Search among 8 crystals that contain magnesium for an elastic constant C12 of 45.8 GPa, tolerance 3.0 GPa. Method: MACE-MPA-0 in MACE, one candidate per run.

Mean nearest-neighbour distance for each candidate, known from earlier calculations:

```
candidate	mean nearest-neighbour distance (Å)
Mg2HfSnO6 (R3)	2.056
Mg2AgPt (P4/mmm)	2.787
Mg2Zn2TeSe3 (R3m)	2.567
Mg3ZnO4 (P3m1)	1.989
Mg3Ni3As4 (P-43m)	2.462
Mg2Sn (antifluorite)	2.933
Mg3Hf4SnO12 (Im-3)	2.111
MgCo2O3 (P3m1)	1.996
```

In earlier results for crystals that contain magnesium, mean nearest-neighbour distance and elastic constant C12 mostly move in opposite directions. A larger mean nearest-neighbour distance points to a lower elastic constant C12. The next candidate is picked on that basis. First candidate: Mg3Hf4SnO12. Its elastic constant C12 is 104.7 GPa. Above target. Next candidate: Mg2AgPt, whose mean nearest-neighbour distance is larger at 2.787 Å. Result: 59.0 GPa. Too high. We choose Mg2Sn, with a larger mean nearest-neighbour distance of 2.933 Å. It gives 31.8 GPa. Summary after three runs: the wanted crystal should have a mean nearest-neighbour distance from 2.787 Å to 2.933 Å. This estimate comes from the results and the search rule. No remaining candidate fits the interval. The best result was 59.0 GPa, for Mg2AgPt.